# Lattice parameter b of NaLiSi2Ge2N6 (Cm) as a function of share of N replaced by C

The aim is the share of N replaced by C giving NaLiSi2Ge2N6 (Cm) a lattice parameter b of 9.644 Å, within 0.010 Å, found by PBE calculations in Quantum ESPRESSO. The computed data cover only the settings 0, 5.56, 8.33 and 16.67 %.

The first run, at 8.33 %, gives 9.757 Å.

The value is too high, and one run does not show which way to go, so 0 % is tried next: 9.649 Å. The target of 9.644 Å is thus met within the tolerance.